Task for YCuO2 (P6_3/mmc): tune the strain along [0001] under uniaxial stress until the uniaxial stress hits -1.37 GPa, within 0.30 GPa. All runs use MS-B86bl in VASP. The only settings we can calculate are -1.6, -0.8, +0.8 and +1.6 %.

Starting point +0.8 %. Result: 1.73 GPa. So far the value is too high, and more stretching needs more tensile stress. This points to -0.8 % as the next setting. It gives -1.49 GPa. The result falls within the tolerance, and the search ends.